**Picking one of the crystals with the rock-salt structure by its minimum direct gap**

The goal is a minimum direct gap of 3.4 eV, within 0.2 eV, among 9 crystals with the rock-salt structure. The candidates are calculated one by one with PBE in FLEUR. Before these calculations, all structures were relaxed with LDA.

The mean atomic mass is already known for every candidate and is listed below.

| candidate | mean atomic mass (u) |
|---|---|
| PbSe | 143.1 |
| LiF | 13.0 |
| KF | 29.0 |
| InN | 64.4 |
| PbTe | 167.4 |
| MgO | 20.2 |
| AgCl | 71.7 |
| RbF | 52.2 |
| NaF | 21.0 |

Among crystals with the rock-salt structure, a higher mean atomic mass has mostly gone together with a smaller minimum direct gap in earlier results. We use this to choose the next candidate. A first calculation for MgO gives a minimum direct gap of 5.1 eV. The target lies below this value. The next crystal should have a higher mean atomic mass, and RbF, at 52.2 u, is chosen. Its result is 6.3 eV. With RbF the value moved the wrong way, so factors other than the mean atomic mass must play a part. The search goes on. Because the result is too high, we choose AgCl next, whose mean atomic mass of 71.7 u is higher. Its value is 3.4 eV. Since the result agrees with the target value, 3.4 eV, within the tolerance, this is the crystal we wanted.